### Search over pressure for a set volume per atom in Ir (fcc)

This entry looks for the pressure at which Ir (fcc) has a volume per atom of 13.4 Å³, within 0.1 Å³. The runs use PET-OMAD-S in UPET. No setting other than 0, 5, 10 and 20 GPa is open for a run.

Starting at 5 GPa gives a value of 13.9 Å³. The last result was too high. The choice of the next setting follows from the fact that pressure lowers the volume per atom. That setting is 10 GPa. It yields 13.7 Å³.

The last two points, joined by a straight line, meet the target at about 17.5 GPa. The closest setting on offer is 20 GPa. There the value is 13.4 Å³. The search ends here, after three runs. The result is within the tolerance.